Candidates among crystals of space group P6_3/mmc that contain selenium for a set volume per atom

The target is a volume per atom of 26.018 Å³ with a tolerance of 0.600 Å³, among 13 crystals of space group P6_3/mmc that contain selenium. Calculations use PBEsol in GPAW, one candidate at a time. Known values of mean atomic mass for all candidates:

```
candidate	mean atomic mass (u)
CsLiSe2	74.45
Zr2SeC	68.36
AlInSe3	75.74
LiAuSe	94.29
Cs2Se	114.93
KNbSe2	72.49
HgSe	139.78
ScInSe3	79.34
GaCuSe2	72.80
PbSe	143.09
NaAuSe	99.64
YAlSe3	70.56
NaLiSe2	46.97
```

Earlier calculations on crystals of space group P6_3/mmc that contain selenium show mean atomic masses and volumes per atom rising mostly together: a higher mean atomic mass tends to come with a larger volume per atom. The search relies on this.

For AlInSe3, the first candidate, the calculated volume per atom is 24.049 Å³.

To raise the value, the next choice has a higher mean atomic mass: ScInSe3, with 79.34 u, giving 26.109 Å³.

This is the crystal the search was looking for. It took two runs.